Among 10 crystals that contain tin, one with a volume per atom of 46.69 Å³ to within 0.60 Å³ was sought. Candidates were calculated one at a time with SevenNet-l3i5 in SevenNet.

Each candidate's mean atomic mass, known before the search, is shown below.

| candidate | mean atomic mass (u) |
|---|---|
| Ge2SnO6 (C2/c) | 40.0 |
| Rb2SnI6 (Fm-3m) | 116.8 |
| SiSn (Cm) | 73.4 |
| SiSn (NiAs type) | 73.4 |
| Co2NiCuSn4 (C2/m) | 89.4 |
| Hf3SnO8 (Pmm2) | 65.2 |
| SnSe2O6 (P2_1/c) | 41.4 |
| GeSnO4 (P-42_1m) | 42.6 |
| PbSnS2 (P4/mmm) | 97.5 |
| Pd3Sn (Cu3Au type) | 109.5 |

In earlier results for crystals that contain tin, a higher mean atomic mass usually came with a larger volume per atom. Candidates were selected with this in mind. The first candidate is SiSn (NiAs type), with a calculated volume per atom of 23.08 Å³. Below target. Next is Pd3Sn, chosen for its higher mean atomic mass (109.5 u), with the result 16.56 Å³. The result for Pd3Sn moved away from the target, contrary to the rule of thumb, so the mean atomic mass is evidently not all that counts. Since the value falls short, a candidate with a higher mean atomic mass comes next. That is Rb2SnI6 (116.8 u), which gives 46.64 Å³. The search thus ends with this crystal, which meets the target within the tolerance.